Screening films with (100) faces that contain sulfur by electron affinity

Among 13 films with (100) faces that contain sulfur, one with an electron affinity of 3.442 eV, within 0.060 eV, is sought. Each candidate gets a separate LDA calculation in VASP. For each candidate, the band gap from earlier calculations is as follows:

| candidate | crystal structure | film | band gap (eV) |
|---|---|---|---|
| NaAg2SbS4(100) | I-42m | 6.1 Å | 1.34 |
| Zr2TeSO2(100) | P2_1 | 17.4 Å | 0.96 |
| CaMoS2Cl(100) | I-4m2 | 7.6 Å | 0.21 |
| ScIn3Te2S2(100) | – | 8 Å, S at the surface | 0.86 |
| Pb5SeS4(100) | I4/mmm | 4.2 Å | 1.56 |
| Li2Bi2Se3S(100) | Imm2 | 5.6 Å | 0.91 |
| Zn5TeS4(100) | I-4m2 | 7.7 Å | 1.38 |
| Zn3SeS2(100) | Imm2 | 3.8 Å | 2.65 |
| Ga2S3(100) | Imm2 | 3.6 Å | 2.60 |
| LiAgS(100) | Cmcm | 9.0 Å | 2.05 |
| Y4Te4SeS(100) | Imm2 | 8.9 Å | 0.45 |
| Au4S3O3(100) | C2 | 12.9 Å | 0.23 |
| CuAsS(100) | Pnma | 5.6 Å | 0.34 |

In earlier results for films with (100) faces that contain sulfur, those with a larger band gap mostly have a smaller electron affinity. The choice of candidate follows this trend. Candidate one is CuAsS(100), at 4.410 eV. A larger band gap should lower the result, so Zn5TeS4(100) (1.38 eV) follows and gives 3.804 eV. A straight line through the last two results puts the target at a band gap of about 2.00 eV. Of the remaining candidates, LiAgS(100) comes nearest, at 2.05 eV, and gives 3.366 eV. The value falls short of the target, which points to a smaller band gap. Pb5SeS4(100), with 1.56 eV, gives 3.453 eV. That matches the target of 3.442 eV, so this is the crystal sought. The search ends after four runs.